The question addressed is which biaxial strain in the (001) plane brings the volume per atom of B2PN (P-4m2) to 8.67 Å³, within 0.01 Å³. Answers are obtained from GFN1-xTB calculations carried out in tblite. Calculations are available only at the following settings: -2.4, -1.6, -0.8 and 0 %.

At 0 %, the initial calculation yields 8.87 Å³.

The result up to this point is too high. Given that stretching a crystal usually gives it more volume, the setting −1.6 % is examined next. It gives 8.67 Å³.

This is within the tolerance around the target, and no further runs are needed. The search required two runs in total.